Runs with LDA in SIESTA are used to find the biaxial strain in the (010) plane at which the in-plane stress of HfTi2N3 (C2/m) equals -7.5 GPa within 0.7 GPa. Calculations are available only at the following settings: -1, -0.5, +0.5 and +1 %.

Starting at +1 %, the run gives 6.6 GPa.

So far the result is too high. It is known that more stretching needs more tensile stress. The search therefore continues with +0.5 % and obtains 3.5 GPa.

Drawing a straight line through the last two results puts the target near -1.27 %. At the nearest setting, -1 %, the result is -7.7 GPa.

The search is complete, since the result now meets the target of -7.5 GPa within the tolerance. It used three runs.